## Search for a target mean nearest-neighbour distance among crystals of space group Ama2

The search seeks, among 9 crystals of space group Ama2, one with a mean nearest-neighbour distance of 2.332 Å to within 0.010 Å, calculating each candidate in turn with HSE06 in VASP.

The table lists the known mean atomic mass of every candidate.

```
candidate,mean atomic mass (u)
ZnCu2GeS4,49
Cu2HgSnTe4,120
AlCuTe2,86
Zn2GaAgS4,55
CdCu2SiTe4,97
MgGa2SiAs4,61
ZnBeGeSnP4,49
MgAg2SnTe4,109
Zn2AlCuTe4,91
```

Among crystals of space group Ama2, a higher mean atomic mass has mostly gone with a larger mean nearest-neighbour distance in earlier results. The choice of candidates follows this rule. Starting with CdCu2SiTe4, the result is 2.589 Å. Too high, so the search turns to a lower mean atomic mass, choosing Zn2GaAgS4 (55 u), which gives 2.321 Å. The last two results, joined by a straight line, point to a mean atomic mass near 57 u. Among those left, MgGa2SiAs4 at 61 u is closest, and it gives 2.401 Å. The results so far and the search rule place the sought crystal at a mean atomic mass between 55 u and 61 u, but none of the remaining candidates falls in this range. The closest result, 2.321 Å, was obtained for Zn2GaAgS4.